Electron affinity as a selection criterion for films that contain fluorine

Among 11 films that contain fluorine we look for a crystal whose electron affinity is 3.07 eV to within 0.10 eV. Each candidate is calculated separately with LDA, using SIESTA.

Earlier calculations give the following values of band gap for the candidates.

```
candidate           crystal structure                    film  band gap (eV)
Zn3Hg2F10(001)                      –  8 Å, Hg at the surface           2.47
BaZnAsF(100)                   P4/nmm                   4.2 Å           1.18
SrCdF4(11-20)                    R-3m                   4.0 Å           4.54
MgF2(100)                      rutile                  13.9 Å           6.39
NaTlF2(11-20)                    R-3m                   7.0 Å           2.84
Cd3Br4F2(100)                  I4/mmm                   7.9 Å           2.36
SrF2(001)                        Pnma                   7.4 Å           6.98
ZrSiN2F2(010)                       –   7 Å, F at the surface           2.69
ZnF2(001)                      rutile                   6.3 Å           4.22
Zr3Si3Br2N6F4(010)                  –  7 Å, Br at the surface           2.74
KYF4(11-20)                      R-3m                   4.0 Å           7.14
```

For films that contain fluorine, earlier results suggest that a larger band gap usually comes with a smaller electron affinity, so the choice follows that trend. For ZnF2(001), chosen first, the result is 3.89 eV. This is too high, so a crystal with a larger band gap is taken next: MgF2(100), with 6.39 eV. It gives 3.00 eV. Its result lies within the tolerance, so this is the crystal that was looked for.